Which of the crystals with the zinc-blende structure has the wanted lattice parameter a?

We looked for a crystal among 9 crystals with the zinc-blende structure whose lattice parameter a is 6.16 Å, with a tolerance of 0.07 Å. Each candidate was calculated in turn with rSCAN in VASP. To guide the search, the table shows the known mean atomic mass of each candidate.

```
candidate  mean atomic mass (u)
TaGe                        127
ZnS                          49
GaBi                        139
ZnO                          41
InBi                        162
BeO                          13
BeTe                         68
GePb                        140
ZrC                          52
```

Our choice was guided by earlier results for crystals with the zinc-blende structure, where those with a higher mean atomic mass mostly also have a larger lattice parameter a.

The first candidate is BeO, and its lattice parameter a comes out as 3.79 Å. Since this is too low, the next candidate should have a higher mean atomic mass. We chose GaBi (139 u) and got 6.36 Å. A linear estimate based on the last two results gives a mean atomic mass of about 129 u. Of the remaining crystals, TaGe is closest at 127 u, and its result is 5.82 Å. So the search stops here. To reach the target of 6.16 Å, the mean atomic mass would need to lie between 127 u and 139 u, judging from our results and the rule behind the search. None of the untried candidates has a mean atomic mass in that window. The nearest result came from GaBi, at 6.36 Å.